Finding a wanted bulk modulus among crystals that contain lanthanum

The search covers 8 crystals that contain lanthanum, with the goal of a bulk modulus of 44.2 GPa to within 0.9 GPa. Candidates are calculated one by one with PBE as implemented in SIESTA 5.4.2. The following table summarizes the formation energy of the candidates, as obtained in earlier calculations.

| candidate | structure | formation energy (eV/atom) |
|---|---|---|
| Li2LaAl | Heusler | −0.188 |
| RbLaSeO | Pmm2 | −2.088 |
| Li2La | P6/mmm | 0.101 |
| Li2LaCd | Heusler | −0.111 |
| Li2LaIn | Heusler | −0.331 |
| Sr3Ca4La | Im-3m | 0.025 |
| Li2LaGa | Heusler | −0.275 |
| LaPtSb | P-6m2 | −1.106 |

Earlier results for crystals that contain lanthanum show that those with a higher formation energy mostly have a lower bulk modulus. This guides the choice of candidates.

For the first candidate, Li2LaCd, the calculated bulk modulus is 36.0 GPa. Because the last result is too low, the search moves to a crystal with a lower formation energy, namely Li2LaIn (−0.331 eV/atom). The result is 40.7 GPa. The result lies below the target, so the search turns to LaPtSb, whose formation energy of −1.106 eV/atom is lower. Its calculated value is 86.2 GPa. The search ended without a match. Judging from the results so far and the rule that guided the search, the sought crystal should have a formation energy between −1.106 eV/atom and −0.331 eV/atom, but none of the untried candidates falls in that range. The closest result, 40.7 GPa, belonged to Li2LaIn.